For TiTaAlC (R3m), we look for the thickness of a film with (11-20) faces that brings the mean nearest-neighbour distance to 2.263 Å, to within 0.001 Å, using PBE calculations in Quantum ESPRESSO. For this, the options are 4.6, 6.1, 7.7 and 9.2 Å, with nothing outside that list.

We start at 9.2 Å, which gives 2.272 Å. Run one used an extreme setting, and its value was too high. That leaves settings on one side only, and 6.1 Å comes next, giving 2.257 Å. One result is on each side of the target, at 6.1 Å and 9.2 Å. The run at 7.7 Å in between comes out at 2.263 Å. This result is within tolerance, and the search is done.